# Target mean nearest-neighbour distance of SrSnP (P4/nmm): determination of the required thickness of a film with (100) faces

The thickness of a film with (100) faces at which the mean nearest-neighbour distance of SrSnP (P4/nmm) reaches 2.6443 Å within 0.0010 Å is sought. It is determined by MACE-MPA-0 calculations with MACE 0.3.16. The settings available for runs are limited to 4.3, 6.5, 8.6 and 10.8 Å.

The first run, at 10.8 Å, gives 2.6533 Å. A result above the target was obtained at the very first setting, which lay at one end of the range. Only one direction was therefore left open, and 8.6 Å was run next, giving 2.6468 Å. Since the target has not yet been reached in this direction, 6.5 Å is taken next, with the result 2.6440 Å. This result lies within the tolerance of the target value, so no further runs were made.